### Selecting among crystals of space group P-3m1 by maximum zone-centre phonon frequency without LO shift

Goal: a maximum zone-centre phonon frequency without LO shift of 180 cm⁻¹, within 20 cm⁻¹, among 12 crystals of space group P-3m1. Candidates are calculated singly with SevenNet-l3i5 in SevenNet 0.13.0. Earlier calculations give the bulk modulus of each candidate:

| candidate | bulk modulus (GPa) |
|---|---|
| Hf2CrN3 | 307.8 |
| In3CuAu2 | 67.4 |
| Eu3Te2S | 30.2 |
| TaW2N3 | 247.4 |
| MnNi9Pt2 | 196.3 |
| Rb3Ta2NbO9 | 178.9 |
| Ti2NbN3 | 282.9 |
| ZnNiSn2 | 64.5 |
| Ce2SnO6 | 180.8 |
| Ba2SrNb3O9 | 168.4 |
| KTlBr2 | 15.4 |
| MnCdS2 | 71.3 |

Earlier results for crystals of space group P-3m1 show that those with a higher bulk modulus mostly have a higher maximum zone-centre phonon frequency without LO shift. This guides the choice of the next candidate.

We start with MnCdS2 and obtain 242 cm⁻¹.

This is too high, so the next candidate has a lower bulk modulus: Eu3Te2S, at 30.2 GPa. It gives 167 cm⁻¹.

With 167 cm⁻¹, Eu3Te2S meets the target after two runs.